Finding the right band gap among crystals that contain sulfur

Using CP2K with revPBE+D3(BJ), we calculate the band gap of 10 crystals that contain sulfur one at a time until one comes within 0.1 eV of 1.6 eV. All calculations start from structures that had already been relaxed with PBE. The candidates and their known mean atomic mass are as follows.

```
candidate,structure,mean atomic mass (u)
Zn2Cd3Se2S3,Cm,72.21
GaInS3,R3c,56.14
Zn5Se2S3,Cm,58.10
AlCuS2,I-42d,38.66
Zn3Cd2Se2S3,Cm,67.51
La2SO6,C2/c,45.10
ZnCu2PbS4,I-4,65.99
Cd5Se2S3,Cm,81.62
Zn4CdSe2S3,Cm,62.81
NaBiS2,Fdd2,74.02
```

For crystals that contain sulfur, a higher mean atomic mass has mostly gone along with a smaller band gap in earlier results. That trend guides which candidate to try.

Starting with NaBiS2, the calculation gives 1.2 eV.

With the result below the target, we try Zn2Cd3Se2S3, whose mean atomic mass of 72.21 u is lower. Its result is 1.0 eV.

Against the rule of thumb, the result for Zn2Cd3Se2S3 moved away from the target, so the mean atomic mass is clearly not all that counts. The search continues. With the result below the target, we try Zn3Cd2Se2S3, whose mean atomic mass of 67.51 u is lower. Its result is 1.2 eV.

The last two results, joined by a straight line, suggest a mean atomic mass of about 58.11 u. The closest remaining match is Zn5Se2S3, with 58.10 u, giving 1.6 eV.

It therefore matches the target of 1.6 eV, and the search is complete.